**Search among crystals that contain tantalum for a target mean nearest-neighbour distance**

This entry searches 13 crystals that contain tantalum for a mean nearest-neighbour distance of 1.8113 Å within 0.0300 Å. Each candidate is calculated in turn with PBE in ABINIT 10.8.3. The mean atomic mass is already known for each candidate:

```
candidate          structure  mean atomic mass (u)
SrLi2Ta2O7            I4/mmm                    48
TiTa                  P4/mmm                   114
TaVC2                  P-6m2                    64
Ta2MoB6                 R-3m                    58
Ta2MoCN2                Amm2                    83
TaMo               CsCl type                   138
TiTaSi2                 Cmmm                    71
BaTaO3      cubic perovskite                    73
TaVO5                   I4mm                    45
ScTaPb2O6              Fm-3m                    74
TiTaAl9W                Fmm2                    55
Ta2RuN3                P-62m                    84
TaW2N3                 P-6m2                    98
```

Among crystals that contain tantalum, a higher mean atomic mass has mostly gone with a larger mean nearest-neighbour distance in earlier results. The choice of the next candidate relies on this, within crystals that contain tantalum only. A first calculation for TiTa yields 2.7976 Å. Too high: the search moves to a lower mean atomic mass, choosing TaVO5 (45 u). The result is 1.8094 Å. This matches the target of 1.8113 Å within the tolerance, so the crystal is the one looked for.